This section looks for a Young's modulus of 123.6 GPa among 10 crystals of space group P31m, with a tolerance of 9.0 GPa. Calculations use r2SCAN in VASP and are done one by one.

Earlier calculations give the volume per atom for each candidate. These values are listed below.

```
candidate,volume per atom (Å³)
Hg6TeS5,27.601
AlIn2Si3C3N3,11.818
Al6As5N,20.119
GaIn5N6,14.851
AlGa2Ag3S6,18.665
GaIn5As6,27.452
AlIn5N6,14.612
Si6Ge5C,18.960
Al2InSi3C3N3,11.054
In6AsN5,17.297
```

For crystals of space group P31m, a larger volume per atom mostly goes with a lower Young's modulus. The choice of candidate follows this. The search begins with Hg6TeS5. The calculated Young's modulus is 38.8 GPa. Too low. Next is Al6As5N, whose volume per atom is smaller at 20.119 Å³. The result is 127.4 GPa. This crystal is the one that was looked for.